# Steering BP (zinc blende) towards a target mean nearest-neighbour distance through the share of P replaced by As

The aim here is to find the share of P replaced by As at which BP (zinc blende) has a mean nearest-neighbour distance of 2.075 Å, give or take 0.006 Å, using calculations with r2SCAN in VASP 6.6.1. The calculations can only be run at a fixed set of settings, however: 0, 25, 50, 75 and 100 %.

The opening run is made at 75 % and returns 2.018 Å. Too low, then. Since one result says nothing about the direction of change, a further run follows at 50 %, producing 2.000 Å. Since the result moved the wrong way, 100 %, on the opposite side, comes next, with 2.073 Å. That is within the tolerance, so the search stops here.